There are 11 crystals of space group P3m1 that contain nitrogen to choose from. We want a formation energy of -1.45 eV/atom, with a tolerance of 0.06 eV/atom. SIESTA 5.4.2 computes one candidate at a time with AM05.

The table gives the mean nearest-neighbour distance for each candidate. These values come from earlier calculations.

```
candidate  mean nearest-neighbour distance (Å)
W2MoN3                                  1.9826
ZrTiNbN3                                2.1730
AlBN2                                   1.6478
Ga3InAsN3                               2.0526
TiTa3N2                                 2.1352
InBN2                                   1.7139
InAlN2                                  1.9827
YScAlN3                                 2.2136
Ga2PN                                   2.0771
ScGaN2                                  1.9933
Ta3MoN2                                 2.1394
```

For crystals of space group P3m1 that contain nitrogen, mean nearest-neighbour distances and formation energies mostly move in opposite directions in earlier results. So a larger mean nearest-neighbour distance points to a lower formation energy. The choice follows this rule. First candidate: ZrTiNbN3, with a formation energy of -1.79 eV/atom. The value falls short of the target. We pick a smaller mean nearest-neighbour distance. Ga2PN has 2.0771 Å and yields -0.26 eV/atom. The linear estimate from the last two results is a mean nearest-neighbour distance of about 2.1517 Å. The closest remaining candidate is Ta3MoN2, with 2.1394 Å. Its result is -0.85 eV/atom. Result: no crystal found. According to the rule that guided the search, the mean nearest-neighbour distance should fall between 2.1394 Å and 2.1730 Å. The untried candidates all lie outside this range. The nearest value came from ZrTiNbN3, with -1.79 eV/atom. In total, three runs were made.